Using the unnamed code with r2SCAN, several runs were made to find the pressure at which BaCaHf2O6 (P4/mmm) has a lattice parameter c of 4.0634 Å, allowing a difference of 0.0030 Å. No settings other than 0, 3, 6 and 9 GPa can be used in the calculations.

A first run is made at 0 GPa, and it gives 4.1262 Å. At this stage the value is too high. Since pressure usually shortens the lattice parameters, the search moved to 3 GPa, and the calculation there gave 4.1032 Å. From the last two runs, a straight line would reach the target near 8.2 GPa. Since the nearest available setting is 9 GPa, the next run uses it and gives 4.0617 Å. This result is close enough to the target of 4.0634 Å, and the search stops after three runs.